## The strain along [010] under uniaxial stress required for a chosen transverse strain in CoNi2PtSi4 (Pm)

Our task is to locate the strain along [010] under uniaxial stress that brings the transverse strain of CoNi2PtSi4 (Pm) to 0.3 %, within 0.1 %, by means of PBEsol calculations in VASP. Runs may be carried out at -1.6, -0.8, +0.8 and +1.6 %, and at no other settings.

At +1.6 %, the initial run gives −0.6 %. Because a crystal that is stretched in one direction usually shrinks across it, a result that is too low tells us on which side of the current setting to look. The next run uses −0.8 % and yields 0.3 %. This agrees with the target within the tolerance, and the search concludes.